Using the unnamed code and RPBE, we sought the volume per atom at which the pressure of Sn (Pm-3m) comes to -1.3 GPa, with a tolerance of 0.4 GPa. The calculations are limited to 27.793, 29.001, 31.418, 32.626 and 33.834 Å³.

The run at 29.001 Å³ comes first and gives 2.3 GPa. 31.418 Å³ is run next, because the value is too high and a smaller volume means a higher pressure. It gives -1.2 GPa. That is within tolerance, so no further run is needed. The search took two runs.